## Biaxial strain in the (001) plane as a control parameter for the mean nearest-neighbour distance of GaAs (zinc blende)

The question is at which biaxial strain in the (001) plane the mean nearest-neighbour distance of GaAs (zinc blende) reaches 2.480 Å, within 0.002 Å. We answer it with PBE calculations in GPAW. No settings other than -2, -1, 0, +1 and +2 % can be used for a run.

At 0 %, the first calculation gives 2.498 Å. Known from physics: stretching a crystal usually moves its atoms apart. With the current value too high, the search moves to −2 % and obtains 2.479 Å. Since this value is within the tolerance, we stop here, after two runs. An interpolation between the runs places the exact value of 2.480 Å at about −1.89 %.